**Finding one of the point defects in crystals that contain phosphorus with the wanted substitution energy**

Using r2SCAN+D4 in the unnamed code, we searched among 8 point defects in crystals that contain phosphorus for one whose substitution energy is 0.591 eV, allowing a deviation of 0.040 eV, and calculated the candidates one by one.

For each of the candidates, the distance to the site's neighbours is available from previous calculations, as shown below.

```
candidate	crystal structure	defect	mean distance to neighbours (Å)
Cu3PSe4	Pmn2_1	S-doped, cell of 32 atoms	2.2348
CdP2	Pna2_1	Au-doped, cell of 24 atoms	2.4650
AlInP2	P-4m2	Ga-doped, cell of 32 atoms	2.3824
InP	rock salt	Si-doped, cell of 32 atoms	2.4826
Al4SbAs2P	P-42m	N-doped, cell of 64 atoms	2.0168
B3PC6N2	P1	O-doped, cell of 48 atoms	1.7435
AlGaInP3	P3m1	Cd-doped, +1% biaxial strain in the (0001) plane, cell of 24 atoms	2.5200
ZnCdSi2P4	I-4	Hg-doped, cell of 40 atoms	2.5320
```

Within point defects in crystals that contain phosphorus, earlier results show the distance to the site's neighbours and the substitution energy rising together for the most part, with a larger distance to the site's neighbours mostly meaning a higher substitution energy, and this informed the order of the search.

1. For Si-doped InP, the first candidate, the substitution energy turned out to be 0.502 eV.
2. With the value below the target, we moved to Hg-doped ZnCdSi2P4, whose distance to the site's neighbours of 2.5320 Å is larger, and found 0.604 eV.

This brought the search to an end after two runs: Hg-doped ZnCdSi2P4 gives 0.604 eV, as close to 0.591 eV as required.